The search looks among 10 crystals of three elements for one with a mean nearest-neighbour distance of 2.8054 Å ± 0.0400 Å. Candidates are calculated one by one with r2SCAN in the unnamed code.

The mean atomic mass of each candidate, known beforehand, is listed here.

\begin{tabular}{lrr}
\hline
candidate & structure & mean atomic mass (u) \\
\hline
Sc5As4Se & I4/m & 60.34 \\
DyPtBi & half-Heusler & 188.85 \\
GaIn4Sb5 & I-4m2 & 113.78 \\
NiCuO2 & Pmmm & 38.56 \\
Co3Ir2Si10 & C2/m & 56.14 \\
TiVO4 & P2\_12\_12\_1 & 27.13 \\
Cd2TeSe & R3m & 107.85 \\
Li3TlTe3 & Pm-3m & 86.86 \\
Mn4GeTe5 & R-3m & 93.04 \\
Cu2AgSn & Amm2 & 88.42 \\
\hline
\end{tabular}

Earlier results for crystals of three elements show that those with a higher mean atomic mass mostly have a larger mean nearest-neighbour distance. This guides the choice of candidates.

We start with DyPtBi: 2.9080 Å. The result exceeds the target. Moving to a lower mean atomic mass, we take GaIn4Sb5 (113.78 u), which gives 2.7923 Å. This crystal meets the target of 2.8054 Å, and the search stops here.